Which biaxial strain in the (0001) plane brings the minimum direct gap of Al3Ga2Sb4P (R3m) to 0.74 eV, within 0.01 eV? HSE06 calculations in VASP 6.6.1 are made at several settings to find out. The crystal structures were relaxed beforehand with r2SCAN. Runs are available only at -1, 0, +1 and +2 %.

The first run, at 0 %, gives 0.69 eV. The first value falls short of the target. A run at +2 % is needed to show the direction and yields 0.59 eV. By a straight line through the two latest values, the target lies at about -1.0 %. At -1 %, the nearest setting, the result is 0.74 eV. The target of 0.74 eV is met within the tolerance, and the search is complete.